## Searching crystals of four elements for a given maximum zone-centre phonon frequency without LO shift

Which of 8 crystals of four elements has a maximum zone-centre phonon frequency without LO shift of 401 cm⁻¹? A deviation of up to 20 cm⁻¹ is accepted. The maximum zone-centre phonon frequency without LO shift is computed with PET-OMAD-S in UPET 0.3.1, for one crystal after another.

For each candidate, the mean nearest-neighbour distance is already known from earlier calculations. The table shows these values.

| candidate | mean nearest-neighbour distance (Å) |
|---|---|
| AlGaInAs3 (P3m1) | 2.49 |
| HfTa2CN2 (P3m1) | 2.20 |
| TiAlWMo (F-43m) | 2.71 |
| Zn2WGeO6 (R3) | 1.90 |
| AlTlAsP (Pmm2) | 2.47 |
| Hf3Ti2MoN6 (C2/m) | 2.15 |
| Cd5Te2Se2S (R3m) | 2.65 |
| ZnInSbTe (R3m) | 2.68 |

For crystals of four elements, earlier results show a trend. Where the mean nearest-neighbour distance is larger, the maximum zone-centre phonon frequency without LO shift is mostly lower. The choice of candidates follows this trend. The search starts with AlGaInAs3. The result is 355 cm⁻¹. The target is higher than this result. The next choice is AlTlAsP, whose mean nearest-neighbour distance is smaller, at 2.47 Å. It gives 397 cm⁻¹. This is the crystal the search was looking for. It was found after two runs.